The question addressed here is which of 11 sheets that contain phosphorus reaches an ionisation energy of 6.20 eV, allowing a deviation of 0.06 eV. Candidates were calculated singly with r2SCAN+D3(BJ) in VASP 6.6.1.

The table below gives, for each candidate, the mean nearest-neighbour distance obtained in earlier calculations.

| candidate | form | mean nearest-neighbour distance (Å) |
|---|---|---|
| SbPO4 | 2 layers | 1.609 |
| ScAgP2S6 | single layer | 2.156 |
| Zn2PBr | 2 layers | 2.353 |
| GeP | 2 layers | 2.335 |
| AsPO4 | 2 layers | 1.575 |
| AgBiP2Se6 | 2 layers | 2.325 |
| ZnPS3 | single layer | 2.128 |
| Pd3P2S8 | single layer | 2.098 |
| AgSbP2Se6 | single layer | 2.326 |
| HgPSe3 | single layer | 2.256 |
| BP | single layer | 1.846 |

Among sheets that contain phosphorus, a larger mean nearest-neighbour distance has in earlier results mostly gone together with a lower ionisation energy, and the search makes use of this.

A first calculation on AsPO4 yields 9.14 eV.

The value lies above the target. Zn2PBr, whose mean nearest-neighbour distance is larger at 2.353 Å, is therefore calculated next and gives 4.13 eV.

Linear estimate from the last two points: target at a mean nearest-neighbour distance of about 2.032 Å. Closest remaining candidate: Pd3P2S8, at 2.098 Å. Result: 6.73 eV.

Linear estimate from the last two results: a mean nearest-neighbour distance of about 2.150 Å. The closest remaining candidate is ScAgP2S6, at 2.156 Å. It gives 6.36 eV.

The next candidate is HgPSe3, selected for its larger mean nearest-neighbour distance of 2.256 Å, since the previous value was too high. Its result is 5.97 eV.

With five runs completed, the search is closed without a result. The wanted crystal is expected to have a mean nearest-neighbour distance somewhere between 2.156 Å and 2.256 Å, according to the results and the rule followed throughout, and no untried candidate meets this condition. The closest value was 6.36 eV, found for ScAgP2S6.